## Search for a wanted formation energy among crystals that contain aluminium

We look for a crystal with a formation energy of -1.8843 eV/atom, within 0.0900 eV/atom, among 13 crystals that contain aluminium. Candidates are calculated one at a time with SevenNet-l3i5, using SevenNet. The table below lists the volume per atom of every candidate, taken from earlier calculations.

```
candidate            volume per atom (Å³)
Sc3AlCu2O8 (R-3m)                   11.54
Al3InO6 (R3)                         9.73
Al2CuSe4 (spinel)                   20.96
Sc5Al2P7 (C2/m)                     18.09
AlGa3Pb2O8 (P1)                     15.53
AlCo2Ag2Sb (P3m1)                   16.79
AlGa2SbAs2 (Pmn2_1)                 25.71
ScZr3HfAlN2 (P3m1)                  17.01
Zr5AlSiC3 (R3m)                     16.21
AlInCu2O4 (P312)                    12.12
Sc3Al2InN6 (Cm)                     10.81
Nb3Al3N8 (Pm)                       13.69
LiAlSn2O6 (Pmm2)                    12.59
```

Since earlier results for crystals that contain aluminium mostly pair a larger volume per atom with a higher formation energy, the volume per atom of each candidate serves as a guide to its formation energy.

Starting with Sc3AlCu2O8, the calculated formation energy is -2.4506 eV/atom.

That is too low. A candidate with a larger volume per atom is needed, so AlGa3Pb2O8 (15.53 Å³) comes next and gives -1.8754 eV/atom.

That value is close enough to -1.8843 eV/atom, so this crystal is the one sought, found after two runs.